Here we search for the share of Ga replaced by Al that brings the density of GaSb (zinc blende) to 4.2 g/cm³ within 0.1 g/cm³, using PBEsol in GPAW. Keep in mind that runs are possible only at 0, 25, 50, 75 and 100 %.

We begin with 0 %, which gives 5.6 g/cm³. The first run used a setting at one end of the range, and its value came out too high. That leaves only settings on one side, so the next run uses 25 %, which gives 5.2 g/cm³.

Right direction, not yet far enough. Going on to 50 % gives 4.9 g/cm³. We keep going the same way, to 100 %, and obtain 4.2 g/cm³. This matches the target of 4.2 g/cm³ within the tolerance, so the search stops after four runs.

For reference, all of these runs are collected here in the order they were carried out.

```
share replaced (%)	density (g/cm³)
0	5.6
25	5.2
50	4.9
100	4.2
```